The volume per atom of SiGe2C (P-4m2) is to be brought to 16.69 Å³, within 0.01 Å³. The required strain along [001] under uniaxial stress is found by runs with PBE+D3, done in CP2K 2026.2. The runs are limited to -3, -2, -1 and 0 %.

The starting point is 0 %. There, 16.76 Å³ is found.

The present value is too high. The side to search is set by a known relation: stretching a crystal usually gives it more volume. Accordingly -2 % is used. It yields 16.61 Å³.

The last two runs are joined by a straight line. It meets the target at about -0.9 %. At -1 %, the nearest setting, 16.68 Å³ is found.

The target of 16.69 Å³ is therefore reached within the tolerance. The search stops here.